# Which biaxial strain in the (110) plane gives the wanted density for MgO (rock salt)

The density of MgO (rock salt) should come to 3.527 g/cm³, within 0.007 g/cm³. The question is which biaxial strain in the (110) plane achieves this. Runs with PBE in Quantum ESPRESSO are used to find out. Settings are fixed in advance. They are -0.8, 0, +0.8 and +1.6 %, and runs are possible at these only.

A first calculation at 0 % gives 3.479 g/cm³. The value so far is too low. It is known that stretching a crystal usually lowers its density. The next setting is therefore -0.8 %. It gives 3.524 g/cm³. The result meets the target of 3.527 g/cm³ within the tolerance. The search stops after two runs.